**Screening crystals that contain indium for a target elastic constant C12**

Which of 8 crystals that contain indium has an elastic constant C12 of 127.85 GPa, to within 2.00 GPa? To answer this, the elastic constant C12 is calculated for one candidate at a time, with RPBE in SIESTA.

The following table shows the formation energy of the candidates, as found in earlier calculations.

```
candidate  structure  formation energy (eV/atom)
ScInO3           R32                     −2.4035
Li3GaIn          R3m                     −0.2934
SrLa2In      Heusler                     −0.1515
Sr3In          Fm-3m                     −0.2468
Sr2LaIn      Heusler                     −0.0472
Sc3InN4       P4/mmm                     −1.3601
GaInCu2O4      P-3m1                     −1.1131
AlGaInP3        P3m1                     −0.4071
```

Since earlier results for crystals that contain indium show the elastic constant C12 mostly to be lower when the formation energy is higher, the candidates are chosen with this in mind.

The first candidate is Li3GaIn, whose elastic constant C12 comes out as 11.68 GPa. Since the value falls short of the target, the next candidate should have a lower formation energy. This is ScInO3, at −2.4035 eV/atom, which yields 127.38 GPa. This crystal is therefore the one we were looking for, and no further candidates need checking.